### Screening crystals of space group R3m for a target minimum direct gap

To identify which of 11 crystals of space group R3m has a minimum direct gap of 3.128 eV, within 0.200 eV, candidates are calculated singly with HSE06 in VASP 6.6.1. The calculations used structures previously relaxed with PBEsol.

Known values of mean atomic mass for all candidates are given below.

```
candidate,mean atomic mass (u)
CdPbTeSe,131.55
Zn4PbS5,62.90
Mg3Hg2SeS4,68.13
GaInSb2,107.02
Ga4InSbAs4,81.52
AlInSbAs,84.62
Ga2In2AsP3,67.12
LuScO3,53.58
ScAlO3,23.99
CaTi2PbO6,43.90
MgCd4Te5,111.19
```

In earlier results for crystals of space group R3m, the minimum direct gap is mostly smaller when the mean atomic mass is higher. This relation is used to select the next candidate.

First, ScAlO3 is calculated. Its minimum direct gap is 6.272 eV.

Since the value exceeds the target, a crystal with a higher mean atomic mass is chosen next. This is Ga2In2AsP3, at 67.12 u, which gives 0.962 eV.

From a straight line through the last two results, the target corresponds to a mean atomic mass of about 49.53 u. The nearest candidate left is LuScO3, with 53.58 u. It gives 5.265 eV.

A linear estimate based on the last two results points to a mean atomic mass of about 60.30 u, and Zn4PbS5, the nearest remaining candidate at 62.90 u, yields 1.990 eV.

Outcome of the screening: no match. Expected range of mean atomic mass, from the results and the search rule: 53.58 u to 62.90 u. Untried candidates in that range: none. Closest computed value: 1.990 eV, for Zn4PbS5.